On the strain along [0001] under uniaxial stress required for a prescribed transverse strain of AlGa3P4 (P3m1)

This study seeks the strain along [0001] under uniaxial stress that brings the transverse strain of AlGa3P4 (P3m1) to 0.15 %, within 0.04 %, by means of PBEsol calculations with VASP. In the present work, only the settings -2, -1, +1 and +2 % were accessible to calculation.

The first run, at +1 %, gives -0.17 %. The value obtained so far is too low. Since a crystal that is stretched in one direction usually shrinks across it, the next run used -2 %, which gave 0.38 %. From a linear estimate through the last two points, the target is expected near -0.7 %. We therefore run at -1 %, the closest available setting, and obtain 0.18 %. The result agrees with the target of 0.15 % within the tolerance, which concludes the search.

The following table summarises all runs in the order in which they were performed.

| strain (%) | transverse strain (%) |
|---|---|
| 1 | -0.17 |
| -2 | 0.38 |
| -1 | 0.18 |